At which biaxial strain in the (010) plane does Ta2W3N5 (Cm) have a density of 16.181 g/cm³? We accept a deviation of 0.050 g/cm³. The calculations use PBEsol in VASP. The available settings are -1.5, 0, +1.5 and +3 %. No other values can be used.

Run 1 is at 0 %. We get 15.835 g/cm³. With −1.5 % we get 16.150 g/cm³. We chose this setting because the last value was too low and stretching a crystal usually lowers its density. That meets the target of 16.181 g/cm³. No more runs are needed.